Search among crystals of space group P6/mmm for a target shear modulus

Which of 12 crystals of space group P6/mmm has a shear modulus of 66 GPa, within 5 GPa? The search answers this by calculating one candidate at a time with MACE-MPA-0 in MACE 0.3.16.

Previous calculations provide the mean nearest-neighbour distance of all candidates. The table below lists them.

| candidate | mean nearest-neighbour distance (Å) |
|---|---|
| ScPt5 | 2.7199 |
| CeYIr6B4 | 2.3476 |
| WB2 | 1.9675 |
| KGa9Co2 | 2.5530 |
| BaLi5 | 3.1501 |
| NbCo6Ge6 | 2.4382 |
| KMg9Co2 | 2.7597 |
| TaB2 | 2.0085 |
| ThAl2 | 2.7936 |
| In2Ni3Sn | 2.6355 |
| NbIr6Ge6 | 2.5583 |
| BaLi9Co2 | 2.6589 |

Within crystals of space group P6/mmm, the shear modulus is mostly lower where the mean nearest-neighbour distance is larger. This rule from earlier results directs the search. BaLi9Co2 is calculated first. It gives 10 GPa. The result is too low. So the search turns to a smaller mean nearest-neighbour distance. The choice is CeYIr6B4, at 2.3476 Å. Its result is 119 GPa. A linear estimate gives about 2.4990 Å for the mean nearest-neighbour distance. Among the remaining crystals, KGa9Co2 at 2.5530 Å is nearest. It gives 30 GPa. A straight line through the last two results puts the target at a mean nearest-neighbour distance of about 2.4699 Å. Among the remaining candidates, NbCo6Ge6 comes nearest, at 2.4382 Å. It gives 77 GPa. The search ends without a match. The results so far place the wanted mean nearest-neighbour distance between 2.4382 Å and 2.5530 Å. None of the untried candidates has a mean nearest-neighbour distance in that range. The closest result is that of NbCo6Ge6, at 77 GPa. The search used four runs in total.